Question: at which biaxial strain in the (0001) plane does the density of V2Mo2TeS7 (P3m1) come to 5.155 g/cm³, within 0.020 g/cm³? I answer it with PBE+D3(BJ) calculations in VASP 6.6.1. I can only run the calculation at -2, -1, 0, +1 and +2 %.

I begin with 0 % and get 5.080 g/cm³.
The value so far is too low. Since stretching a crystal usually lowers its density, I moved to -2 %, which gave 5.249 g/cm³.
Drawing a straight line through the last two results, I expect the target at about -0.9 %. At -1 %, the nearest setting, the result is 5.166 g/cm³.
That meets the target of 5.155 g/cm³, and I end the search.